From a set of 13 crystals of three elements, a crystal with an elastic constant C13 of 61 GPa is sought, with a tolerance of 4 GPa. The elastic constant C13 is computed for one candidate at a time using PBEsol in Quantum ESPRESSO 7.5. The volume per atom of each candidate is known from earlier calculations and is listed below.

```
candidate  structure  volume per atom (Å³)
AuIrTe2         R-3m                27.117
BaRh2P2       I4/mmm                19.226
Hg2SeS        P4/mmm                21.602
BaPb2S3        P-3m1                27.752
Ti2VC3        I4/mmm                 9.472
B5As2P3          R3m                12.377
ZnBeS2         P-4m2                16.584
Mg3ZnO4       I4/mmm                 9.449
NaInF4          R-3m                12.789
LaAgF4          R-3m                16.032
YVSe4       I4_1/amd                26.768
TiAlN2        P4/mmm                 8.930
Ca2SbF        P4/mmm                24.130
```

The selection of candidates is guided by earlier results for crystals of three elements, in which a larger volume per atom mostly goes with a lower elastic constant C13.

The first calculation is carried out for Ca2SbF and yields an elastic constant C13 of 18 GPa. Being below the target, this result points to a crystal with a smaller volume per atom. ZnBeS2, whose volume per atom is 16.584 Å³, gives 68 GPa. A linear estimate from the two most recent results puts the target near a volume per atom of 17.640 Å³. The nearest remaining candidate is BaRh2P2 (19.226 Å³), which yields 60 GPa. This crystal meets the criterion, and no further candidates need to be examined.